The mean nearest-neighbour distance of Si11Sn (C222) is to be brought to 2.4843 Å, within 0.0020 Å, by choosing the biaxial strain in the (001) plane. Each run is an r2SCAN calculation in VASP 6.6.1. Only -1.5, -0.75, 0, +0.75 and +1.5 % may be used as settings for the runs.

The first run, at 0 %, gives 2.4935 Å. The current result is too high. Given that stretching a crystal usually moves its atoms apart, −1.5 % is the sensible next choice, and it yields 2.4778 Å. A straight line through the last two runs reaches the target at about −0.88 %. The nearest available setting is −0.75 %, which gives 2.4856 Å. This falls within the tolerance, which ends the search.